Finding a target net spin moment per atom among crystals that contain lanthanum

The task is to find which of 10 crystals that contain lanthanum has a net spin moment per atom of 0.170 μB, within 0.020 μB. We calculate the net spin moment per atom one candidate at a time with WC in SIESTA. Before these runs, PBE relaxes each crystal structure. For each candidate, the density of states near the Fermi level is known from earlier calculations and appears in the following table.

| candidate | structure | DOS within 0.2 eV of the Fermi level (states/eV per atom) |
|---|---|---|
| LaVSO2 | P4/mmm | 0.5 |
| LaFeSO2 | P4/mmm | 0.5 |
| LaMn2Si2 | I4/mmm | 0.6 |
| LaCo5 | P6/mmm | 1.7 |
| KLaCr2O6 | P4/mmm | 0.5 |
| KLaV2O6 | P4/mmm | 0.3 |
| LaFeO3 | R-3c | 0.5 |
| LaCoO3 | R-3c | 0.8 |
| LaCoPO | P4/nmm | 0.3 |
| LaNiO3 | R-3c | 0.4 |

Within crystals that contain lanthanum, a higher density of states near the Fermi level mostly means a larger net spin moment per atom, as earlier results show. This trend steers the selection. The first calculation, for KLaCr2O6, returns a net spin moment per atom of 0.400 μB. To bring the value down, we pick a crystal with a lower density of states near the Fermi level, KLaV2O6 at 0.3 states/eV per atom. It gives 0.163 μB. That result matches the target within the tolerance, and this crystal is the one the search looks for.